This section describes how I searched 9 crystals of three elements for an effective hole mass of 0.486 mₑ (within 0.050 mₑ), computing the effective hole mass for each candidate in turn with LDA in SIESTA. The structures used here are those obtained from an earlier relaxation with PBE.

For reference, the candidates and their band gap, known from earlier calculations, are:

| candidate | structure | band gap (eV) |
|---|---|---|
| HfCdO3 | Cm | 1.95 |
| MnPbS2 | C2/m | 0.41 |
| YNbO4 | P2/c | 3.31 |
| Al3InO6 | R32 | 3.37 |
| Sc3Al2N5 | C2/m | 0.39 |
| LiNbO3 | C2/m | 3.51 |
| Sc3Ga2N5 | C2/m | 0.74 |
| Al3BN4 | P3m1 | 4.43 |
| Sc3InN4 | C2/m | 0.88 |

In earlier results for crystals of three elements, the ones whose band gap is larger mostly have an effective hole mass that is larger. This trend, which I apply only within crystals of three elements, guided the choice.

Starting with MnPbS2, I obtain 0.312 mₑ. The value is below the target. Moving to a larger band gap, I calculated Sc3InN4, whose band gap is 0.88 eV, and found 0.554 mₑ. From a linear estimate based on the last two results, the target corresponds to a band gap near 0.75 eV. The closest remaining candidate is Sc3Ga2N5, with 0.74 eV. Its result is 0.429 mₑ. I stopped the search at this point. The results and the search rule put the wanted band gap between 0.74 eV and 0.88 eV, but no untried candidate lies in this interval. Of the crystals I computed, Sc3Ga2N5 came closest, at 0.429 mₑ.